This search varies the biaxial strain in the (001) plane for Sc3AlIn2N6 (C2/m). The target density is 5.82 g/cm³, within 0.02 g/cm³. Each run is a calculation with PET-OMat-S in UPET. Calculations can be done at -1.5, 0, +1.5 and +3 % and at no other setting.

The first run, at 0 %, gives 5.69 g/cm³. The value is too low. We know that stretching a crystal usually lowers its density. So we move to -1.5 %. The result is 5.81 g/cm³. The result is close enough to the target. No further run is needed.